An in-plane stress of 7.67 GPa, within 2.00 GPa, is targeted for ZrHfTa2NbC5 (Imm2) by varying the biaxial strain in the (001) plane. All runs were made in VASP 6.6.1 with r2SCAN. Apart from -3, -1.5, +1.5 and +3 %, no settings are accessible to the runs.

At -1.5 %, a value of -10.13 GPa is obtained. The value so far is too low. Since more stretching needs more tensile stress, the next run uses +1.5 %, which gives 9.00 GPa. The target of 7.67 GPa is thus met within tolerance, and the search stops here. If the runs are interpolated, exactly 7.67 GPa corresponds to about +1.29 %.